The aim is to find the pressure at which the electronic permittivity of TeSO6 (R-3) reaches 6.111, within 0.010. This is determined with PBEsol calculations in VASP. Runs are available at 0, 1.5, 3 and 4.5 GPa and at no intermediate or further settings.

Starting at 4.5 GPa, the calculated value is 6.076. With the first run at the edge of the range giving too low a value, the search could only move in one direction. 3 GPa was therefore used next and gave 6.150. Since 3 GPa and 4.5 GPa are neighbours and their results bracket 6.111 without either falling within the tolerance, no setting satisfies the search. The nearest result, 6.076, belongs to 4.5 GPa. By linear interpolation the target would be reached at about 3.8 GPa.